Screening crystals that contain indium for a target effective hole mass

To find which of 10 crystals that contain indium has an effective hole mass of 0.40 mₑ within 0.01 mₑ, candidates are calculated one at a time with r2SCAN+D3(BJ) in GPAW 26.7.0. For each candidate, the minimum direct gap is already known from earlier calculations:

| candidate | structure | minimum direct gap (eV) |
|---|---|---|
| GaIn3TeSe3 | Pm | 0.673 |
| In4Se3S | Cm | 0.918 |
| GaInSeS | P6_3mc | 1.343 |
| AlIn7S8 | Cm | 1.466 |
| In4TeSe2S | Cm | 0.835 |
| Ga2In2SeS3 | Cm | 1.406 |
| In6Te2Se3S | Cm | 0.830 |
| In8Te3Se3S2 | Pm | 0.702 |
| Ga6In2Te3Se5 | P3m1 | 0.882 |
| GaIn2Se3 | P1 | 0.996 |

Earlier results for crystals that contain indium show that those with a larger minimum direct gap mostly have a larger effective hole mass. This guides the choice of the next candidate.

For the first candidate, GaInSeS, the result is 0.33 mₑ.

Since the value is too low, the search turns to a larger minimum direct gap, choosing AlIn7S8 (1.466 eV). It gives 0.40 mₑ.

This crystal is the one that was looked for, so the search ends after two runs.